There are 12 crystals with the antifluorite structure to choose from. We look for one with a volume per atom of 21.9 Å³, within 0.6 Å³, calculating one candidate at a time with HSE06 in the unnamed code.

For each candidate, the mean atomic mass is known in advance, as listed below.

| candidate | mean atomic mass (u) |
|---|---|
| Mg2Si | 26 |
| Al2Ni | 38 |
| In2Au | 142 |
| Ca2C | 31 |
| Cu2O | 48 |
| In2Ag | 113 |
| Co2B | 43 |
| In2Pd | 112 |
| Rb2O | 62 |
| Cd2Cu | 96 |
| In2Rh | 111 |
| Li2O | 10 |

Among crystals with the antifluorite structure, a higher mean atomic mass has mostly gone with a larger volume per atom in earlier results. The search uses this to choose among the candidates.

1. For Li2O, the first candidate, the calculation yields 7.9 Å³.
2. Since the value is too low, the next candidate should have a higher mean atomic mass. For In2Rh (111 u), the result is 21.0 Å³.
3. The straight line through the previous two results points to a mean atomic mass of about 118 u. The nearest candidate left is In2Ag, whose mean atomic mass is 113 u. The result is 24.6 Å³.
4. This is too high, so a crystal with a lower mean atomic mass comes next. It is In2Pd, with a mean atomic mass of 112 u, and it gives 21.9 Å³.

The tolerance is satisfied. The search ends with this crystal.